# Finding the share of Bi replaced by Sb that gives GeSnBi4Se8 (single layer) a chosen lattice parameter a

The task: find the share of Bi replaced by Sb at which GeSnBi4Se8 (single layer) has a lattice parameter a of 4.166 Å, to within 0.004 Å. We compute with MACE-MPA-0 in MACE 0.3.16. Only 0, 25, 50, 75 and 100 % are available as settings for the runs.

We begin with 25 %. The result is 4.144 Å. Since the value is too low and the direction unknown, we add a run at 75 %. It returns 4.104 Å.

The last step went the wrong way, so we try 0 %, on the other side. It gives 4.165 Å. That is close enough to the target 4.166 Å, and the search ends. It takes three runs in total.